### The biaxial strain in the (001) plane at which SrCaTi2O6 (I-42m) reaches a target mean nearest-neighbour distance

We look for the biaxial strain in the (001) plane at which the mean nearest-neighbour distance of SrCaTi2O6 (I-42m) reaches 2.060 Å within 0.002 Å, and answer this with PET-OMat-S calculations in UPET. The available settings are -4.5, -3, -1.5 and 0 %, and no others.

The search begins at 0 %, where the result is 2.084 Å. The value so far is too high. Since stretching a crystal usually moves its atoms apart, the next run moves to −1.5 %, which gives 2.071 Å. A linear estimate from the last two runs places the target near −2.8 %. We run at −3 %, the closest setting available, and obtain 2.059 Å. With this value inside the tolerance, no further run is needed.